Which share of Ge replaced by C gives Ge5Sn3 (P-43m) a density of 6.692 g/cm³, within 0.020 g/cm³? This is found by calculation, with r2SCAN in GPAW 26.7.0. Calculations are limited to 0, 20, 60, 80 and 100 %.

At 60 %, the first calculation gives 6.332 g/cm³.

Too low. The direction is not yet known, so a second run is made at 100 %. It gives 6.699 g/cm³.

That meets the target of 6.692 g/cm³ within the tolerance, so no further runs are needed.

Interpolated between runs, the value would be exactly 6.692 g/cm³ at about 99.2 %.